**Tuning the minimum optical phonon frequency of ZnTe (wurtzite) by pressure**

For ZnTe (wurtzite), the question was at which pressure its minimum optical phonon frequency would equal 32 cm⁻¹, to within 1 cm⁻¹. Runs with PBEsol in Quantum ESPRESSO were made to answer it. Runs could be performed only at 0, 2, 4 and 6 GPa.

The first run, at 0 GPa, gave 39 cm⁻¹. At the outermost setting the value was too high. This left the settings on one side only, and of these 4 GPa was taken next. It gave 32 cm⁻¹. This met the target: at 4 GPa, the result was 32 cm⁻¹.